We are looking for a crystal among 11 crystals of space group P3m1 with a volume per atom of 11.415 Å³, give or take 0.700 Å³. Each candidate is calculated in turn with AM05 in SIESTA 5.4.2. We already have the mean atomic mass for each candidate, so we list it here:

```
candidate  mean atomic mass (u)
YGaN2                        47
ZnCdPbSe3                   104
Zn4SiGeO8                    35
Mg4SiGeO8                    23
CdCuS2                       60
CdHgTeS                     118
MgGeN2                       31
InSbSe2                      99
ZrSi3O8                      25
AlGa2AsP2                    51
Li3LaAsP                     44
```

Earlier results for crystals of space group P3m1 show that those with a higher mean atomic mass mostly have a larger volume per atom. We use that to pick the next candidate. First up is ZrSi3O8, with a volume per atom of 20.245 Å³. Too high, so the next candidate should have a lower mean atomic mass. We take Mg4SiGeO8 (23 u) and get 10.989 Å³. This crystal meets the target of 11.415 Å³ within the tolerance, and the search ends.